The task is to find the biaxial strain in the (001) plane at which ZrHfNb2O8 (Amm2) has a strain normal to the plane of 1.135 %, to within 0.100 %. The strain normal to the plane is calculated with r2SCAN in VASP. Runs are possible at -2, -1, +1 and +2 % and at no other setting.

The first run, at +2 %, gives -0.898 %. The value so far is too low. Since a crystal that is stretched in a plane usually gets thinner across it, the next setting to try is -1 %, which gives 0.543 %. From a straight line through the two latest points, the target should be near -2.2 %. At -2 %, the nearest possible setting, we get 1.162 %. This meets the target of 1.135 % within the tolerance, and the search ends.